Calculations with rigid-ion Morse in LAMMPS were used to find at which strain along [11-20] under uniaxial stress the transverse strain of Mg3ZnO4 (R-3m) came to -0.243 %, within 0.020 %. The available settings were limited to -1, -0.5, +0.5 and +1 %, and no runs were made at other values.

At -0.5 %, the starting point, the result was 0.128 %.

The result up to this point was too high. Because a crystal that is stretched in one direction usually shrinks across it, the setting was changed to +0.5 %. This gave -0.120 %.

A linear estimate from the last two runs gave about +1.00 %, and the calculation was therefore made at +1 %, the nearest setting, yielding -0.242 %.

With this value inside the tolerance, the search was complete after three runs.